Finding the biaxial strain in the (110) plane that gives Ta2Cd2O7 (Fd-3m) the desired density

Calculations with SevenNet-l3i5 in SevenNet were used to determine at which biaxial strain in the (110) plane the density of Ta2Cd2O7 (Fd-3m) comes to 7.82 g/cm³, within 0.02 g/cm³. Runs are available at 0, +1.5, +3 and +4.5 % and at no other settings, which means the setting in question can only be one of these.

At +4.5 %, the first value obtained is 7.54 g/cm³. It is known that stretching a crystal usually lowers its density. With the current value too low, this pointed the search toward +3 %, and the run there gave 7.69 g/cm³. A linear estimate from the last two results places the target near +1.7 %. The closest setting available is +1.5 %, where the value is 7.83 g/cm³. The result is within the tolerance of the target, which concludes the search.